Among 9 films that contain phosphorus, which one has a minimum direct gap of 1.89 eV, within 0.05 eV? Calculations with AM05 in SIESTA check one candidate at a time.

Earlier calculations give the mean nearest-neighbour distance of each candidate. The table lists them.

```
candidate,crystal structure,film,mean nearest-neighbour distance (Å)
YInP2(110),–,"8 Å, Y at the surface",2.6175
CdSiP2(11-20),–,"8 Å, P at the surface",2.2854
AlP(10-10),wurtzite,13.4 Å,2.3478
Cd2Si2AsP3(11-20),–,"8 Å, As at the surface",2.3112
GaIn4As4P(100),I-4m2,4.2 Å,2.5358
Cd2Si2SbP3(11-20),–,"8 Å, Sb at the surface",2.3371
Zn3SbP5(001),–,"14 Å, Sb at the surface",2.2647
Zn3AsP5(001),–,"14 Å, As at the surface",2.2478
ZnP2(001),–,"14 Å, P at the surface",2.2330
```

The rule for films that contain phosphorus is simple. A larger mean nearest-neighbour distance mostly comes with a smaller minimum direct gap. So mean nearest-neighbour distance guides the search.

Start with CdSiP2(11-20). The result is 0.71 eV. Too low. Next is ZnP2(001), whose mean nearest-neighbour distance is smaller (2.2330 Å). The result is 1.91 eV. The result meets 1.89 eV. This is the crystal we sought, found after two runs.